At which pressure does the effective electron mass of C4S3Cl4 (P-1) come to 0.977 mₑ, within 0.020 mₑ? This is determined with HSE06+D3(BJ) in the unnamed code. Computations were restricted to 0, 1.5, 3 and 4.5 GPa.

At 4.5 GPa, the first run yields 0.944 mₑ. The first run, at the limit of the available settings, gave too low a value. Only the settings on one side are left, and 1.5 GPa is tried next: 1.186 mₑ. The results at 1.5 GPa and 4.5 GPa bracket the target. A run at 3 GPa, between the two, gives 1.035 mₑ. The target of 0.977 mₑ falls between the results for 3 GPa and 4.5 GPa, two adjacent settings, and no available setting reaches it within tolerance. The closest run is 4.5 GPa, giving 0.944 mₑ. Straight-line interpolation puts the target at roughly 4.0 GPa.